### Screening crystals that contain yttrium for a target transverse speed of sound

Target: a transverse speed of sound of 3.500 km/s within 0.070 km/s, among 9 crystals that contain yttrium. Each candidate is calculated in turn with PET-MAD-S 1.6 in UPET 0.3.1. Known mean atomic mass of each candidate:

| candidate | mean atomic mass (u) |
|---|---|
| Y6GaInC2 (Fm-3m) | 74.2 |
| Y2In5N7 (R-3m) | 60.7 |
| Y2GaBSb4 (Pm) | 93.2 |
| YSc2InN4 (Pmm2) | 43.7 |
| Y4P2Se2S (P-42m) | 67.5 |
| YPd2Si2 (I4/mmm) | 71.6 |
| LiY2Zn8In (Pmmm) | 68.6 |
| Y2ScZn8In (Pmm2) | 71.7 |
| LuYB4C4 (P4/m) | 35.5 |

The search is guided by earlier results for crystals that contain yttrium: where the mean atomic mass is higher, the transverse speed of sound is mostly lower.

1. The first candidate, Y4P2Se2S, gives 1.640 km/s.
2. Since the result falls short, the next pick has a lower mean atomic mass: LuYB4C4 at 35.5 u, yielding 4.158 km/s.
3. By a straight line through the last two results, the target lies near a mean atomic mass of 43.9 u. YSc2InN4, at 43.7 u, comes nearest and gives 4.625 km/s.
4. Contrary to the rule of thumb, YSc2InN4 moved the result away from the target. Something besides mean atomic mass matters here. The search goes on. To bring the value down toward the target, we try a higher mean atomic mass. Y2In5N7, at 60.7 u, gives 3.543 km/s.

This crystal is the one looked for, and the search ends here.